A crystal with a mean nearest-neighbour distance of 2.31 Å, within 0.02 Å, was searched for among 15 crystals of four elements. To this end, the mean nearest-neighbour distance was computed with SIESTA 5.4.2, using PBE, for one candidate at a time. The mean atomic mass of each candidate, which is already known, is listed in the following table.

| candidate | structure | mean atomic mass (u) |
|---|---|---|
| Ba3HfPb2O9 | P4/mmm | 77 |
| Ta2AlCo8Ir | Cm | 88 |
| Ca2ZrTiO6 | I4/m | 32 |
| Li2HfNiS4 | P2/m | 47 |
| TaNb4C4N | Amm2 | 61 |
| MgTiNi2Bi2 | R3m | 101 |
| CaSc2CO2 | I4/mmm | 29 |
| ZrNiMoSi2 | I-4m2 | 60 |
| YCd4BiO4 | P4/mmm | 81 |
| Ba3SrNb2O9 | P-3m1 | 55 |
| In5BAs4P2 | P1 | 79 |
| Sr2Tl2PN | Pmmm | 105 |
| BaSrHf2O6 | Imm2 | 68 |
| Sr2HfGeO6 | Fm-3m | 52 |
| BaCaIN | Pmm2 | 80 |

Candidates were selected with the help of earlier results for crystals of four elements, which show that a higher mean atomic mass mostly coincides with a larger mean nearest-neighbour distance.

The search was started with In5BAs4P2, giving 2.40 Å. A crystal with a lower mean atomic mass was required, since the result was too high. For BaSrHf2O6, with 68 u, the calculation yielded 2.21 Å. According to a linear estimate, the target corresponded to a mean atomic mass of about 74 u. The next candidate was Ba3HfPb2O9 (77 u), which gave 2.32 Å. Since this result lies within the tolerance, the search was concluded with this crystal.